Which strain along [110] under uniaxial stress gives CoPt3 (Cu3Au type) a density of 18.690 g/cm³? A deviation of up to 0.008 g/cm³ is accepted. The density is calculated with MEAM in LAMMPS. Only -1.5, -0.75, 0, +0.75 and +1.5 % are open to calculation.

The first run, at 0 %, gives 18.649 g/cm³.

The value so far is too low. Since stretching a crystal usually lowers its density, the next setting is -0.75 %. It gives 18.689 g/cm³.

This meets the target, 18.690 g/cm³, within the tolerance. The search took two runs.